## TiTaSi2 (Cmmm): finding the biaxial strain in the (001) plane that gives a chosen density

This section determines the biaxial strain in the (001) plane at which TiTaSi2 (Cmmm) attains a density of 7.92 g/cm³, with a tolerance of 0.01 g/cm³. All runs use PBE in GPAW 26.7.0. Calculations can be run only at the settings -3, -2, -1 and 0 %.

The first run, at 0 %, gives 7.68 g/cm³. The current value is too low. Since stretching a crystal usually lowers its density, the setting should move accordingly. The next run uses -2 %. Its value is 7.84 g/cm³. The last two runs define a straight line. It meets the target at roughly -3.0 %, so the next run is at -3 %. The value is 7.92 g/cm³. With this result the target is met within the tolerance. In total the search took three runs.